### Screening crystals that contain tellurium by maximum zone-centre phonon frequency without LO shift

A maximum zone-centre phonon frequency without LO shift of 202 cm⁻¹, within 4 cm⁻¹, is wanted from one of 8 crystals that contain tellurium. Calculations with PET-OMat-S in UPET test the candidates one after another. Each candidate's mean nearest-neighbour distance, taken from earlier calculations:

```
candidate           mean nearest-neighbour distance (Å)
FeGe3Te2SeS (Pm)                                 2.6142
PtGeTeSe (P4/mmm)                                2.7753
MgCdTe2 (P-4m2)                                  2.8327
Cr2Te3 (R-3)                                     2.7292
Au6TeSCl2 (C2)                                   2.5777
MnGaCu2Te4 (I-4)                                 2.6051
Hg2Sn2TeSe3 (Pmmm)                               2.9450
NiCuTe2 (P-3m1)                                  2.6778
```

Earlier results for crystals that contain tellurium link the two properties: a larger mean nearest-neighbour distance usually means a lower maximum zone-centre phonon frequency without LO shift. We use this to choose. The first calculation, for PtGeTeSe, gives a maximum zone-centre phonon frequency without LO shift of 150 cm⁻¹. The value is too low. Next comes NiCuTe2, whose mean nearest-neighbour distance is smaller, at 2.6778 Å. It gives 170 cm⁻¹. This lies below the target. We move to a smaller mean nearest-neighbour distance and pick MnGaCu2Te4 (2.6051 Å). It gives 202 cm⁻¹. This is the crystal we looked for.